**Identifying one of the crystals that contain oxygen with a specified minimum direct gap**

This entry records a search among 10 crystals that contain oxygen for one with a minimum direct gap of 1.064 eV, to within 0.100 eV. Candidates are calculated one after another using PBEsol in SIESTA. The candidates and their formation energy, as obtained in earlier calculations, are as follows.

```
candidate,structure,formation energy (eV/atom)
Y2O3,R-3c,-3.721
LaYO3,R3c,-3.634
GeSnO3,cubic perovskite,-1.010
Mg2Pt3O8,P6_3mc,-1.314
TaRhO4,I4_1md,-2.165
LiTaO3,Cmcm,-2.639
Ba2WPbO6,I4/m,-2.497
ScNbO4,P-4m2,-3.154
Ca2TaAlO6,P4/mmm,-3.178
Ca2TaAlO6,Fm-3m,-3.246
```

In earlier work on crystals that contain oxygen, crystals with a higher formation energy have mostly shown a smaller minimum direct gap. The next candidate is chosen with this in mind. The first calculation, for Ca2TaAlO6 (Fm-3m), yielded 3.525 eV. The result exceeds the target. The next candidate is therefore Mg2Pt3O8, whose formation energy is higher at −1.314 eV/atom. Its result was 1.047 eV. The result matches the target of 1.064 eV, so this is the crystal that was looked for. The search took two runs.